This search looks for the share of O replaced by Se at which the lattice parameter b of Ta2O5 (Cmmm) equals 13.67 Å within 0.03 Å. Each run is a PBEsol calculation in the unnamed code. Runs are possible at 0, 2, 3.33 and 5 %, and at no settings outside this list.

Starting at 0 %, I get 13.01 Å. Run one was made at the extreme setting and fell short of the target. With the remaining settings all on one side, 2 % came next. Its result was 13.14 Å. The change helped but not enough. Going on to 3.33 %, I get 13.20 Å. The last step went the right way but not far enough, so I run further on at 5 %. It gives 13.66 Å. The value is within the tolerance, which completes the search in four runs.

Below is the full list of runs described above, from first to last.

```
share replaced (%)  b (Å)
0                   13.01
2                   13.14
3.33                13.20
5                   13.66
```